This memo tracks a search on Co8RhIr (P3m1). The biaxial strain in the (0001) plane is varied until the density is 10.490 g/cm³ within 0.020 g/cm³. All runs use MACE-MPA-0 in MACE 0.3.16. Results can be obtained only for -1.5, -0.75, 0, +0.75 and +1.5 %.

Run 1 at -1.5 % gives 10.929 g/cm³. The last result was too high. The next step follows because stretching a crystal usually lowers its density. It is 0 %, which gives 10.703 g/cm³. By a straight line through the last two results, the target lies at about +1.41 %. Closest setting: +1.5 %. It gives 10.489 g/cm³. That meets the target of 10.490 g/cm³ within the tolerance. No further runs are needed.